Screening crystals of space group R3m by formation energy

We search among 10 crystals of space group R3m for one with a formation energy of -1.4990 eV/atom within 0.0600 eV/atom, computing one candidate after the other with MACE-MPA-0+D3(BJ) in MACE 0.3.16. The table below lists the volume per atom for each candidate, taken from earlier calculations.

| candidate | volume per atom (Å³) |
|---|---|
| VCu3SeS3 | 19.28 |
| AlGaIn3Sb5 | 32.29 |
| BaYbPCl | 29.42 |
| CaSnO3 | 13.46 |
| YSc3GaN5 | 11.45 |
| Al5SbAs4 | 23.75 |
| KNbS3 | 23.20 |
| In4SeS3 | 27.87 |
| MgCdSe2 | 27.48 |
| Zn2In2CdO6 | 13.78 |

For crystals of space group R3m, earlier results link a larger volume per atom mostly to a higher formation energy. We pick candidates with this in mind.

1. The first candidate is KNbS3, and its formation energy comes out as -1.0568 eV/atom.
2. That is too high, so we take a crystal with a smaller volume per atom: VCu3SeS3, with 19.28 Å³. It gives -0.5540 eV/atom.
3. VCu3SeS3 goes against the rule of thumb and moves away from the target. The volume per atom alone does not decide, and we go on. Since the value is too high, we choose YSc3GaN5, with a smaller volume per atom of 11.45 Å³, and obtain -1.6408 eV/atom.
4. Fitting a straight line to the last two results places the target at a volume per atom of about 12.47 Å³. CaSnO3, at 13.46 Å³, is the closest of those left, and its result is -2.3727 eV/atom.
5. The rule of thumb fails for CaSnO3: its result moves away from the target. The volume per atom is not all that counts, and the search continues. Since the value is too low, we choose Zn2In2CdO6, with a larger volume per atom of 13.78 Å³, and obtain -1.5379 eV/atom.

With this the target -1.4990 eV/atom is reached, and this crystal is our answer. The search uses five runs.